The aim is to identify, among 10 crystals with the wurtzite structure, one with an effective electron mass of 0.046 mₑ within 0.010 mₑ, and to this end the candidates are calculated one at a time with PBEsol in FLEUR. The geometries were not relaxed anew here, but taken from an earlier relaxation with PBE.

Earlier calculations have already provided the band gap for every candidate, and these values are collected below.

\begin{tabular}{lr}
\hline
candidate & band gap (eV) \\
\hline
MgTe & 2.26 \\
GaP & 1.20 \\
CdTe & 0.51 \\
BN & 4.99 \\
GaN & 1.67 \\
BP & 0.91 \\
AlN & 3.98 \\
CdSe & 0.42 \\
ZnSe & 1.06 \\
AlP & 1.85 \\
\hline
\end{tabular}

Earlier results for crystals with the wurtzite structure show that those with a larger band gap mostly have a larger effective electron mass, and this trend guides the choice of candidates.

The search begins with GaP, whose effective electron mass comes out as 0.173 mₑ.

Since this is too high, a crystal with a smaller band gap is taken next: CdSe, with a band gap of 0.42 eV, which gives 0.045 mₑ.

It follows that this is the crystal being looked for, found after two runs.